## Identification of a crystal of prescribed change in volume per atom among calcium-doped crystals

A change in volume per atom of -2.3 %, to within 0.2 %, is sought among 10 calcium-doped crystals. One candidate at a time is calculated with r2SCAN in VASP.

Values of the distance to the site's neighbours are available for all candidates from earlier calculations. They are set out in the following table.

```
candidate  crystal structure                      defect  mean distance to neighbours (Å)
NaCrSe2                 R-3m  Ca-doped, cell of 28 atoms                           2.9325
Na2TaO3                 C2/m  Ca-doped, cell of 36 atoms                           2.3642
Na3AgO2                 Ibam  Ca-doped, cell of 24 atoms                           2.3173
YTaO4                   C2/c  Ca-doped, cell of 24 atoms                           2.4249
NaMo3Se3              P6_3/m  Ca-doped, cell of 28 atoms                           3.3518
BaSi2                 P6/mmm  Ca-doped, cell of 36 atoms                           3.4092
GaN                 wurtzite  Ca-doped, cell of 36 atoms                           2.2425
BaFe2As2              I4/mmm  Ca-doped, cell of 25 atoms                           3.6506
BaAlSi                 P-6m2  Ca-doped, cell of 24 atoms                           3.5069
YGa3              Cu3Au type  Ca-doped, cell of 32 atoms                           2.9980
```

The choice is guided by earlier results for calcium-doped crystals, in which the change in volume per atom is mostly smaller where the distance to the site's neighbours is larger.

A first calculation is made for Ca-doped GaN, giving 2.8 %. Since the result is too high, a larger distance to the site's neighbours is required. The candidate Ca-doped BaFe2As2 (3.6506 Å) gives -2.2 %. The search is ended here, since this crystal is the one sought. It was found after two runs.